Selection from crystals that contain selenium by mean nearest-neighbour distance

Calculations with PBEsol in VASP 6.6.1 are performed on one candidate at a time to find which of 11 crystals that contain selenium has a mean nearest-neighbour distance of 2.49 Å, within 0.02 Å.

The following table gives the mean atomic mass of every candidate, which is known in advance.

| candidate | structure | mean atomic mass (u) |
|---|---|---|
| Ba2CoSe2Cl2O6 | Pnnm | 50.65 |
| In3Sn4SbSe10 | Pm | 96.15 |
| Fe3Se4 | C2/m | 69.06 |
| Sb4SeS5 | P2_1/m | 72.63 |
| MgAg2SiSe4 | I-4 | 73.00 |
| Cd5PbSe4S2 | Cm | 95.77 |
| Mg4Bi2Se | P4/mmm | 84.88 |
| GePb4Te4Se | R3m | 149.08 |
| Mg3Zn2CdSe6 | P31m | 65.83 |
| Li2HfPbSe4 | Pmm2 | 89.43 |
| TiTaSe4 | Cmmm | 90.78 |

In earlier results for crystals that contain selenium, crystals with a higher mean atomic mass were mostly found to have a larger mean nearest-neighbour distance, and this was taken into account in choosing the next candidate. The search is begun with Sb4SeS5, giving 2.55 Å. The result lies above the target. Accordingly, Mg3Zn2CdSe6, whose mean atomic mass of 65.83 u is lower, is calculated next and gives 2.50 Å. This crystal meets the target within the tolerance and is thus the one being looked for.